## Candidates from films that contain magnesium for a required surface energy

The task is to pick out, from 8 films that contain magnesium, a crystal whose surface energy is 1.19 J/m² within 0.01 J/m². Candidates are run one after another with r2SCAN in VASP. The candidates and their mean nearest-neighbour distances, known from earlier runs:

```
candidate,crystal structure,film,mean nearest-neighbour distance (Å)
MgHg2S3(11-20),P3m1,8.2 Å,2.45
Mg2Sn(111),antifluorite,11.8 Å,2.88
MgTe(11-20),wurtzite,6.8 Å,2.74
Cs2MgCdBr6(10-10),P-3m1,6.6 Å,2.88
MgTiO3(001),C2/m,12.7 Å,1.90
MgZn2O3(010),Imm2,19.4 Å,1.94
MgZn2CdS4(010),Cm,3.9 Å,2.29
MgZnSe2(110),I-42d,6.2 Å,2.43
```

Earlier results for films that contain magnesium show that those with a larger mean nearest-neighbour distance mostly have a lower surface energy. Used this to choose the next candidate. First candidate: Mg2Sn(111), surface energy 0.51 J/m². Too low, so next a crystal with a smaller mean nearest-neighbour distance: MgZn2O3(010) (mean nearest-neighbour distance 1.94 Å), which gives 1.18 J/m². Match found: this is the crystal that was looked for. Search closed.